## Searching films with (110) faces that contain tellurium for a target electron affinity

The search covers 13 films with (110) faces that contain tellurium. The goal is an electron affinity of 3.961 eV within 0.060 eV, calculated for each candidate in turn with PBEsol in GPAW. We start from known values. The next table gives the mean nearest-neighbour distance of each candidate from earlier work.

| candidate | crystal structure | film | mean nearest-neighbour distance (Å) |
|---|---|---|---|
| GaCuTe2(110) | I-42d | 8.5 Å | 2.531 |
| MgTe2(110) | Pa-3 | 9.9 Å | 2.800 |
| SiTe2(110) | I-42d | 20.0 Å | 2.489 |
| Ga2Cu2Te3S(110) | – | 8 Å, S at the surface | 2.410 |
| Cd3Te2S(110) | – | 14 Å, S at the surface | 2.649 |
| HfGeTe4(110) | Cmc2_1 | 7.7 Å | 2.711 |
| BaSrTe2(110) | – | 10 Å, Sr at the surface | 3.273 |
| CuTe2I(110) | P2_1/c | 8.0 Å | 2.519 |
| Pb3Te2Se(110) | I4/mmm | 9.5 Å | 3.042 |
| SnPbTe2(110) | P4/mmm | 9.5 Å | 3.075 |
| GeSnTe2(110) | P4/mmm | 12.2 Å | 2.838 |
| GaAgTe2(110) | I-42d | 6.7 Å | 2.608 |
| CaTe(110) | rock salt | 20.0 Å | 3.106 |

Past results for films with (110) faces that contain tellurium guide the search. In these crystals a larger mean nearest-neighbour distance mostly means a smaller electron affinity.

1. You start with Pb3Te2Se(110), which gives 3.855 eV.
2. Since the value falls short of the target, GeSnTe2(110) comes next, with a smaller mean nearest-neighbour distance of 2.838 Å. It gives 3.853 eV.
3. Contrary to the rule, GeSnTe2(110) moves away from the target. So the mean nearest-neighbour distance is only part of the picture, and the search goes on. Since the value falls short of the target, MgTe2(110) comes next, with a smaller mean nearest-neighbour distance of 2.800 Å. It gives 3.934 eV.

The value is close enough to 3.961 eV, so this crystal is the answer.